Searching among crystals that contain tungsten for a particular minimum direct gap

Using optB88-vdW in CP2K, I searched 9 crystals that contain tungsten for a minimum direct gap of 0.5 eV, within 0.1 eV, one calculation at a time. Before choosing, it helps to look at the formation energy of the candidates, which earlier calculations have already supplied. The table below gathers them.

| candidate | structure | formation energy (eV/atom) |
|---|---|---|
| WMoSe2S2 | P3m1 | -0.840 |
| W4TeSe4S3 | P3m1 | -0.623 |
| W2TeSe3 | Imm2 | -0.378 |
| WTeS | R3m | -0.471 |
| WMo3S8 | Imm2 | -1.071 |
| W2Te3S | P3m1 | -0.179 |
| W2TeSe3 | Cm | -0.380 |
| W2TeSe3 | C2/m | -0.378 |
| WSe2 | P6_3/mmc | -0.536 |

To pick the next candidate, I leaned on a pattern seen in earlier results for crystals that contain tungsten: where the formation energy is higher, the minimum direct gap is mostly smaller.

I began with W2TeSe3 (C2/m) and got 1.2 eV. The value is too high, so the next candidate has a higher formation energy: W2Te3S, at -0.179 eV/atom, giving 0.4 eV. With this, the search is over: this crystal is the one I was after.